## Screening of crystals of space group Pmmn for a target density

A density of 4.3 g/cm³, within 0.2 g/cm³, is the target for a search among 11 crystals of space group Pmmn. The calculations use PBE in CP2K, one candidate after another.

For each candidate, the mean atomic mass is already available:

```
candidate  mean atomic mass (u)
ZrHfSe4                      98
ZrTiN2                       42
CsNa2BO3                     34
NiSi                         43
CoSi                         44
PtIr3                       193
CaMgF4                       23
ZrHfO4                       56
TaNbP2                       84
ZrHfS4                       66
Nb2O5                        38
```

The search is guided by a trend seen in earlier results for crystals of space group Pmmn: where the mean atomic mass is higher, the density is mostly higher as well.

For the first candidate, NiSi, the density comes out as 6.1 g/cm³.

The result is too high. A crystal with a lower mean atomic mass follows, CaMgF4 at 23 u, and gives 3.1 g/cm³.

A linear estimate from the last two results points to a mean atomic mass of about 31 u. The closest remaining candidate is CsNa2BO3, at 34 u, which gives 3.7 g/cm³.

This is too low, so the next candidate has a higher mean atomic mass: Nb2O5, at 38 u. It gives 4.3 g/cm³.

Its result meets the target of 4.3 g/cm³ within the tolerance, and the search among the crystals ends.